For Al2O3 (R-3c), the biaxial strain in the (11-20) plane is sought at which the minimum direct gap equals 7.672 eV to within 0.020 eV. The runs were made in VASP 6.6.1 with B1WC. Relaxation of the crystal structures was carried out earlier with r2SCAN. The choice of setting is confined to -0.75, 0, +0.75 and +1.5 %, as runs cannot be performed anywhere else.

A first run was made at 0 %, giving 7.809 eV. The result is too high. Since one run does not show which way to go, a second run was made at +1.5 %, giving 7.478 eV. According to a straight line through the last two points, the target lies at about +0.62 %. A run at the nearest setting, +0.75 %, yielded 7.667 eV. The value is accepted, since it falls within the tolerance of the target. The search ends after three runs.